Search for the share of As replaced by Se that gives AlGa2InAs4 (Pm) the wanted lattice parameter a

For AlGa2InAs4 (Pm), the share of As replaced by Se was sought at which the calculated lattice parameter a equals 7.1072 Å within 0.0030 Å. All runs used PET-MAD-S 1.6 in UPET. Only the settings 0, 6.25, 12.5 and 25 % were accessible in the calculations.

A value of 7.0905 Å is obtained in the first run, at 0 %. Here the opening run sat at a limit of the range and came out too low. The search therefore turns to the remaining side, where 6.25 % gives 7.0983 Å.

A linear estimate from the last two points puts the target near 13.4 %, so the next run is at 12.5 %, the closest available setting. It yields 7.1143 Å. For the neighbouring settings 6.25 % and 12.5 %, the results lie on either side of 7.1072 Å, yet neither is close enough. The search therefore ends without a match. The nearest result, 7.1143 Å, belongs to 12.5 %, and a linear estimate puts the target at about 9.7 %.

Below, the complete set of runs described in this section is given in the sequence in which they were made.

| share replaced (%) | a (Å) |
|---|---|
| 0 | 7.0905 |
| 6.25 | 7.0983 |
| 12.5 | 7.1143 |